The task is to find which of 12 crystals of four elements has an effective electron mass of 0.36 mₑ, to within 0.05 mₑ. Calculations with PBEsol in SIESTA give the effective electron mass of one candidate at a time. We take the geometries from an earlier relaxation with PBE.

Earlier calculations supply the band gap for all candidates, and the table below lists them.

| candidate | band gap (eV) |
|---|---|
| LaAl2BiO6 (I-42m) | 2.45 |
| Zn8TeSe3S4 (Pm) | 0.76 |
| LuScAl2O6 (R3) | 4.54 |
| Hf2Si3PbN8 (Pm) | 0.77 |
| Zr6SiGeO16 (C2) | 3.86 |
| Mg2SiSnN4 (C2) | 2.15 |
| YGa2BiO6 (R3) | 2.72 |
| Sr3Ti2SnO9 (P4/mmm) | 1.77 |
| Si2GeCO8 (C2) | 4.40 |
| ScAlGa2N4 (Pm) | 2.59 |
| ScAl2InO6 (R3) | 3.32 |
| ZrAsPS6 (Pm) | 1.10 |

Earlier results for crystals of four elements show that those with a larger band gap mostly have a larger effective electron mass, and this guides the choice of the next candidate.

The first candidate is Sr3Ti2SnO9, and its effective electron mass is 0.61 mₑ.

Too high, so we pick a crystal with a smaller band gap. The choice is ZrAsPS6, at 1.10 eV, which gives 0.71 mₑ.

The result for ZrAsPS6 moves away from the target, against the rule of thumb, so the band gap is not all that matters. The search goes on. To bring the result down, the next candidate is Zn8TeSe3S4, whose band gap of 0.76 eV is smaller. It gives 0.12 mₑ.

A straight line through the last two results puts the target at a band gap of about 0.90 eV. Of the candidates left, Hf2Si3PbN8 comes nearest with 0.77 eV, and it gives 0.39 mₑ.

This matches the target of 0.36 mₑ, and the search stops after four runs.